**Finding the share of P replaced by N that gives InP (zinc blende) a chosen bulk modulus**

The goal is the share of P replaced by N at which InP (zinc blende) has a bulk modulus of 97.64 GPa, to within 3.00 GPa. Each run uses PBE in the unnamed code. Only 0, 25, 50, 75 and 100 % are open to calculation.

At 25 %, the result is 69.05 GPa.

The value is too low. One run cannot tell the direction. We try 0 % next and get 59.52 GPa.

The result moved away from the target, so we reverse and try 50 %. This gives 81.35 GPa.

The step helped but fell short. Continuing to 75 % gives 98.14 GPa.

This is within the tolerance. The search ends.